Calculations with PBEsol in GPAW are used to find the pressure at which Li2InSn (Heusler) has a change in volume per atom of -13.3 %, within 0.5 %. Only the settings 2, 4, 6 and 8 GPa are available for runs.

The first run, at 4 GPa, gives -8.0 %. The value exceeds the target. Since the direction is not known from a single run, a second run is made at 6 GPa, giving -10.9 %.

From a straight line through the two most recent results, the target is expected near 7.7 GPa. At 8 GPa, the closest available setting, -13.5 % is obtained. With this, -13.3 % is reached within the tolerance, and no further setting is tried.